Target: a strain normal to the plane of 0.23 % for SiGe3 (P3m1), within 0.04 %. I vary the biaxial strain in the (0001) plane and calculate with r2SCAN, using the unnamed code. I can only run the calculation at -1.5, -0.75, +0.75 and +1.5 %.

I start at -1.5 %. It gives 0.45 %.
Current result: too high. Because a crystal that is stretched in a plane usually gets thinner across it, the next setting is +0.75 %. It gives -0.21 %.
The last two points, joined by a straight line, put the target near -0.75 %. Closest available: -0.75 %. It gives 0.22 %.
That meets the target of 0.23 %, and I end the search.

I collect all runs in the table below, earliest first.

```
strain (%)  normal strain (%)
-1.5                     0.45
0.75                    -0.21
-0.75                    0.22
```